# Worked example: a target maximum zone-centre phonon frequency without LO shift among crystals that contain cobalt

Among 12 crystals that contain cobalt, we seek a maximum zone-centre phonon frequency without LO shift of 270.52 cm⁻¹, within 7.00 cm⁻¹. Each trial is one LDA calculation in the unnamed plane-wave code.

Known beforehand is the mean atomic mass of every candidate:

```
candidate   structure  mean atomic mass (u)
CoSi2        fluorite                    38
La2CoRuO6       Fm-3m                    53
FeCo2Pt          C2/m                    92
FeCo2Ni        P4/mmm                    58
Co2W        CdI2 type                   101
Co2RuSi6        P-3m1                    43
CoSb6S2         P-62m                    95
Mn4FeCo3       P4/mmm                    57
AlCo2Mo       Heusler                    60
Al2CoNi        P4/mmm                    43
Co3Ni2Si10       C2/m                    38
CoP6Te2         P-62m                    56
```

Use the trend found earlier for crystals that contain cobalt: a higher mean atomic mass mostly means a lower maximum zone-centre phonon frequency without LO shift. First, CoP6Te2. Its maximum zone-centre phonon frequency without LO shift comes out as 330.73 cm⁻¹. Since the value is too high, AlCo2Mo follows, its mean atomic mass being higher at 60 u. It yields 336.19 cm⁻¹. The result for AlCo2Mo moved away from the target, against the rule of thumb, so mean atomic mass is not all that counts. The search goes on. To bring the value down, we choose a higher mean atomic mass. FeCo2Pt has 92 u and gives 270.55 cm⁻¹. Its value matches 270.52 cm⁻¹ within the tolerance, so this is the crystal looked for.